Calculations with r2SCAN in the unnamed plane-wave code were run one candidate at a time to find which of 12 crystals of space group I4/mmm had a Debye temperature of 886 K, within 10 K.

Earlier calculations had given the mean nearest-neighbour distance for every candidate. The values were as follows.

| candidate | mean nearest-neighbour distance (Å) |
|---|---|
| NbSi2 | 2.6801 |
| Ta3NbC4 | 2.2267 |
| ZrCo2Si2 | 2.3562 |
| Pt5Rh3 | 2.7485 |
| AlCd2Cu5 | 2.5589 |
| TaAl3 | 2.7121 |
| CrN | 2.0676 |
| NbAl5Ir2 | 2.5944 |
| Al4Co2AgRu | 2.4801 |
| ThOs2Ge2 | 2.6243 |
| Ba3Sn2O7 | 2.2364 |
| Na4MgTe2Cl2 | 2.7705 |

Among crystals of space group I4/mmm, earlier results indicated that the Debye temperature was mostly lower where the mean nearest-neighbour distance was larger. The search was guided by this. We started with ZrCo2Si2, which gave 607 K. The value fell short of the target, so the search turned to a crystal with a smaller mean nearest-neighbour distance, CrN at 2.0676 Å. The result was 889 K. That result matched 886 K within the tolerance, so the search stopped after two runs.